# The formation energy across crystals of three elements and the search for a target value

The study searches 14 crystals of three elements for one with a formation energy of -2.0949 eV/atom, within 0.0900 eV/atom. We compute the formation energy for one candidate after another, using LAK in VASP. The following table collects the mean nearest-neighbour distance of the candidates, taken from earlier calculations.

```
candidate	mean nearest-neighbour distance (Å)
RbSe3Br (R3m)	2.74
Al4As3P (Cm)	2.43
KSbO3 (R-3)	2.12
Ti2SiGe (Pmmm)	2.65
MoPbO4 (I4_1/a)	1.93
K4CdAs2 (R-3m)	3.01
Y3MgO (Pm-3m)	2.65
Si4GeSn (P3m1)	2.43
Ni5SiAs (P4/mmm)	2.40
YGaN2 (P-4m2)	2.09
TaCuN2 (R-3m)	1.94
Ni2RuGe6 (P-3m1)	2.51
HfSnO4 (R-3m)	2.19
HfZnP2 (R3m)	2.46
```

Earlier work on crystals of three elements shows the formation energy mostly rising together with the mean nearest-neighbour distance, so candidates with a larger mean nearest-neighbour distance are expected to have a higher formation energy.

For Ni2RuGe6, the first candidate, we obtain a formation energy of -0.0167 eV/atom. The result exceeds the target. We therefore pick MoPbO4, whose mean nearest-neighbour distance is smaller at 1.93 Å, and obtain -2.1880 eV/atom. A linear estimate from the last two results suggests a mean nearest-neighbour distance of about 1.95 Å. Among those left, TaCuN2 is nearest, at 1.94 Å. Its result is -0.7777 eV/atom. After three runs, the search ends without a match. The results so far and the search rule place the mean nearest-neighbour distance of the wanted crystal between 1.93 Å and 1.94 Å, yet none of the untried candidates falls in that range. The closest result belongs to MoPbO4, at -2.1880 eV/atom.